Among 13 crystals of three elements, we look for a Debye temperature of 151.80 K, give or take 20.00 K. The candidates are calculated one after another using PET-MAD-S 1.6 in UPET 0.3.1.

Below, each candidate is listed with its mean atomic mass, which we already know.

```
candidate,structure,mean atomic mass (u)
PtPb3S8,R-3m,89.4
TaSi4C5,R3m,35.3
La3Pt3Sb4,I-43d,148.9
Na2CdGe,F-43m,57.8
TaMoN2,Pnnm,76.2
Ba2ZnH6,I4/mmm,38.5
TiAl2Ag,P-6m2,52.4
Sc2GaN3,I4/mmm,33.6
Zr3Nb2C5,I4/mmm,52.0
NaMgAs,P4/nmm,40.7
Mg5SeS4,R3m,32.9
Hg6Se5S,P3m1,135.9
Nb4CS3,P3m1,60.0
```

In earlier results for crystals of three elements, mean atomic mass and Debye temperature mostly move in opposite directions: a higher mean atomic mass tends to mean a lower Debye temperature.

1. The search begins with Nb4CS3, which gives 494.21 K.
2. With the result above the target, the next choice is Hg6Se5S, which has a higher mean atomic mass of 135.9 u. Its result is 148.69 K.

With this result within the tolerance, we have found our crystal after two runs in total.